## The mean nearest-neighbour distance of ZrSe2 (R-3m) as the biaxial strain in the (0001) plane is varied

Our question concerns ZrSe2 (R-3m): what biaxial strain in the (0001) plane brings its mean nearest-neighbour distance to 2.678 Å, give or take 0.001 Å? To find out, we run r2SCAN+D3(BJ) calculations in VASP 6.6.1. For this task, the runs have been set up at -1.5, -0.75, 0, +0.75 and +1.5 % and at no other settings.

Our first run is at 0 %, and it comes out at 2.690 Å. Our current result is too high, and we know that stretching a crystal usually moves its atoms apart. This tells us which side of the range to search, and the next run, with -1.5 %, gives 2.678 Å. This result is within the tolerance, which completes the search.